The density of TiN (rock salt) should come to 5.324 g/cm³, give or take 0.010 g/cm³. We vary the biaxial strain in the (001) plane and compute the density with MEAM in LAMMPS 22 Jul 2025. The available settings are -0.75, 0, +0.75 and +1.5 %. No other settings can be run.

A first calculation at 0 % returns 5.395 g/cm³.

The current value is too high, and stretching a crystal usually lowers its density. We therefore try +0.75 % and get 5.327 g/cm³. That is close enough to 5.324 g/cm³. The search stops after two runs.